Selecting the biaxial strain in the (0001) plane for a given in-plane stress in Ba4Ta2O9 (P6_3/m)

This section seeks the biaxial strain in the (0001) plane for which Ba4Ta2O9 (P6_3/m) attains an in-plane stress of 3.38 GPa, allowing a deviation of 0.40 GPa. The in-plane stress is calculated with PBEsol using the unnamed code. Runs were possible at -2.4, -1.2, +1.2 and +2.4 % only, and the discussion below is confined to these settings.

Beginning at +1.2 %, the first run returns 1.76 GPa. At +2.4 %, the calculation gives 3.42 GPa. This setting was selected because the preceding value was too low and because more stretching needs more tensile stress. The deviation from the target is within the tolerance. The search is accordingly complete after two runs. Between the runs, interpolation gives about +2.37 % as the setting at which the value would be exactly 3.38 GPa.